The runs below search for the biaxial strain in the (001) plane that gives NbWSe2S2 (Pm) a volume per atom of 20.365 Å³, allowing 0.050 Å³ either way. They were done with r2SCAN+D3(BJ) in VASP. The settings covered by the runs are -0.8, 0, +0.8 and +1.6 %. No other settings can be checked with this data.

At 0 %, the first calculation gives 19.962 Å³. So far the value is too low. It is known that stretching a crystal usually gives it more volume. This points to +1.6 % as the next setting, and the run there gives 20.490 Å³. The target lies between the results at 0 % and +1.6 %, so the next run is at +0.8 %, between the two. It gives 20.221 Å³. The results for +0.8 % and +1.6 % bracket the target of 20.365 Å³. These are neighbouring settings, and neither gives a result inside the tolerance. The best available is +1.6 %, which gives 20.490 Å³. Drawing a straight line between the two results, the target would be reached at about +1.23 %.